**Target volume per atom of AlGa2N3 (Cc): scan over strain along [100] under uniaxial stress**

The task was to find the strain along [100] under uniaxial stress at which the volume per atom of AlGa2N3 (Cc) reached 11.052 Å³, within 0.006 Å³. This was answered with calculations using PBEsol in VASP 6.6.1. Runs could be carried out only at -1.5, -1, -0.5 and 0 %.

At 0 %, the first calculation gave 11.062 Å³.

Because stretching a crystal usually gives it more volume, a value that was too high pointed towards -0.5 %. The run at -0.5 % gave 11.034 Å³.

No setting met the requirement. The neighbouring settings -0.5 % and 0 % gave results on either side of 11.052 Å³, and both were outside the tolerance. 0 % came closest, at 11.062 Å³, and linear interpolation placed the target at roughly -0.18 %.